# A search over biaxial strain in the (001) plane for a given strain normal to the plane in GeSnSe2 (Pmc2_1)

To see at which biaxial strain in the (001) plane GeSnSe2 (Pmc2_1) attains a strain normal to the plane of 0.43 %, within 0.07 %, we run a sequence of calculations with rev-vdW-DF2 in VASP 6.6.1. The calculations are limited to a fixed set of settings, namely -1.5, -0.75, +0.75 and +1.5 %, and no values in between are available.

The first calculation is done at +1.5 %. It gives −0.66 %. The value so far is too low. Since a crystal that is stretched in a plane usually gets thinner across it, the next setting should lie on the side this indicates, and so we take −0.75 %, which gives 0.29 %. We are closer, though not yet there. Continuing to −1.5 %, we find 0.62 %. No available setting meets the tolerance. The target of 0.43 % lies between the results for the neighbouring settings −1.5 % and −0.75 %, yet both miss it by too much. The nearest is −0.75 %, with 0.29 %, and linear interpolation places the target at roughly −1.07 %.